The aim is to find the strain along [001] under uniaxial stress that brings the uniaxial stress of Cu2O (Pn-3m) to −0.27 GPa, with a tolerance of 0.03 GPa. Runs were done with PBE+D3(BJ) in VASP 6.6.1. Apart from -1.5, -0.75, +0.75 and +1.5 %, no settings are accessible to the runs.

The initial run was done at −0.75 % and yields −0.14 GPa. The value so far is too high. Since more stretching needs more tensile stress, the next run uses −1.5 %, which gives −0.28 GPa. The target of −0.27 GPa is thus met within tolerance, and the search stops here.